Aim of this series: the biaxial strain in the (0001) plane giving LaY (WC type) a volume per atom of 33.894 Å³ within 0.080 Å³, found from runs with PBEsol in GPAW 26.7.0. Runs were possible only at 0, +1.2, +2.4 and +3.6 %.

A first calculation at 0 % gave 32.811 Å³. Since the value was too low and stretching a crystal usually gives it more volume, the setting was moved to +1.2 %. That run gave 33.339 Å³.

From a straight line through the last two points, the target lay at about +2.5 %. At +2.4 %, the nearest available setting, the result was 33.890 Å³. This result was close enough to the target of 33.894 Å³, within the tolerance, and the search was finished.

The table below records every run, in the order in which it was carried out.

| strain (%) | volume per atom (Å³) |
|---|---|
| 0 | 32.811 |
| 1.2 | 33.339 |
| 2.4 | 33.890 |